## Tuning the band gap of LiCoO2 (R-3m) by biaxial strain in the (0001) plane

For LiCoO2 (R-3m), the biaxial strain in the (0001) plane is varied until the band gap comes to 2.37 eV within 0.01 eV. Method: PBEsol+U, program: the unnamed code. The crystal structures had been relaxed beforehand with PBE. No settings other than 0, +1, +2 and +3 % can be run.

At 0 %, 2.42 eV is obtained. Since the first run, at the outermost setting, came out too high, the search is confined to the settings on one side of it. The next run, at +2 %, gave 2.32 eV. A straight line through the last two runs reaches the target at about +1.0 %. The nearest available setting, +1 %, gives 2.37 eV. This is within the tolerance, and the search ends.